Here we want to know what biaxial strain in the (0001) plane brings the volume per atom of CoNiSi4 (R-3m) to 12.89 Å³, within a tolerance of 0.02 Å³. Each step is a calculation with PBE using SIESTA 5.4.2. For this question, the allowed settings are -2.4, -1.6, -0.8 and 0 %. A run at any other setting is not possible.

At -2.4 %, the first run comes out at 12.77 Å³. So far the value is too low. Since stretching a crystal usually gives it more volume, the next setting should lie on the side this points to, so we try -1.6 %. It gives 12.89 Å³. Here the result matches the target of 12.89 Å³ within the tolerance, and the search ends.